## Picking a crystal by its formation energy among crystals of space group C222

We search 14 crystals of space group C222 for a formation energy of -2.6372 eV/atom, within 0.1000 eV/atom, calculating one candidate after another with PBE in VASP. We already have the volume per atom for all candidates from earlier calculations. Here they are.

| candidate | volume per atom (Å³) |
|---|---|
| MgZn8CuO10 | 12.33 |
| HfTi3Si8 | 14.70 |
| Ga6P5N | 19.07 |
| Al8CoNiIr2 | 15.34 |
| Ta2NbSi6 | 14.68 |
| TiSi3O8 | 9.55 |
| Ga3Ge2BiSe8 | 24.44 |
| TaNbV2O8 | 12.44 |
| TiGe2O6 | 18.11 |
| Al6P5N | 18.68 |
| HfTi3O8 | 12.32 |
| In6P5N | 24.42 |
| Ga3In3As4P2 | 25.56 |
| Ti2CrSi6 | 13.41 |

In earlier results for crystals of space group C222, the formation energy was mostly higher where the volume per atom was larger. This tells us which candidate to try next. Starting with TiGe2O6, we get -2.0683 eV/atom. Too high, which points to a smaller volume per atom. Al8CoNiIr2, at 15.34 Å³, gives -0.5346 eV/atom. Al8CoNiIr2 broke the pattern and moved away from the target. Volume per atom is only a guide, and we continue the search. Since that is too high, we choose TiSi3O8, with a smaller volume per atom of 9.55 Å³, and obtain -2.6454 eV/atom. This is the crystal we were after, found after three runs.